Which of 12 crystals of space group P3m1 that contain nickel has an elastic constant C44 of 30 GPa, within 2 GPa? To answer this, MACE-MPA-0 calculations are run in MACE on one candidate after another. The volume per atom of each candidate, known from earlier calculations, is listed in the table below.

| candidate | volume per atom (Å³) |
|---|---|
| Co3Ni4Si4 | 11.435 |
| Al4Co3Ni4 | 12.149 |
| CoNiRuSi6 | 13.817 |
| CoNi2Pd | 12.249 |
| Co10NiCu | 10.974 |
| In3NiAg2Au9 | 20.601 |
| NiCu2Ir | 12.565 |
| Co3Ni4Cu | 11.058 |
| NiCuPt | 13.111 |
| TiAlNi | 14.059 |
| CoNi2Pt3Si3 | 14.747 |
| Fe2Co3Ni | 11.368 |

Among crystals of space group P3m1 that contain nickel, earlier results show that those with a larger volume per atom mostly have a lower elastic constant C44. This trend guided the choice of candidates. As a starting point, CoNiRuSi6 is calculated, giving an elastic constant C44 of 42 GPa. The value exceeds the target, and the search therefore moves to a larger volume per atom. For CoNi2Pt3Si3, with a volume per atom of 14.747 Å³, the result is 6 GPa. The last two results define a straight line that reaches the target at a volume per atom of about 14.127 Å³. Of the candidates not yet calculated, TiAlNi (14.059 Å³) is closest, and its result is 29 GPa. This crystal is therefore the one that was sought, found after three runs.